Which of 9 crystals that contain gallium has an effective electron mass of 0.14 mₑ, within 0.01 mₑ? To find out, the effective electron mass is calculated with r2SCAN-L in VASP for one candidate at a time.

For every candidate the minimum direct gap is already known from earlier calculations. The table below collects these values.

```
candidate              minimum direct gap (eV)
AlGaInN3 (I4mm)                          1.607
NbGaPt (half-Heusler)                    0.582
HfGaAu (half-Heusler)                    1.003
Ga2CdSiAs4 (I-42m)                       0.556
TiGaAu (half-Heusler)                    0.963
AlGaB2N4 (R3m)                           3.672
Ga4C3 (R-3m)                             1.175
YGaN2 (R-3m)                             2.047
ZrGaAu (half-Heusler)                    0.714
```

Earlier results for crystals that contain gallium show that those with a larger minimum direct gap mostly have a larger effective electron mass. This trend guides the choice of candidates. We begin with HfGaAu, which gives 0.42 mₑ. With the last value too high, Ga2CdSiAs4 is taken next, as its minimum direct gap (0.556 eV) is smaller. The calculation yields 0.05 mₑ. A linear estimate from the two latest results places the target near a minimum direct gap of 0.665 eV. Among the remaining candidates, ZrGaAu (0.714 eV) is closest, and its result is 0.43 mₑ. This is too high, so a crystal with a smaller minimum direct gap comes next: NbGaPt, with 0.582 eV. It gives 0.14 mₑ. This crystal is the one sought, and the search ends after four runs.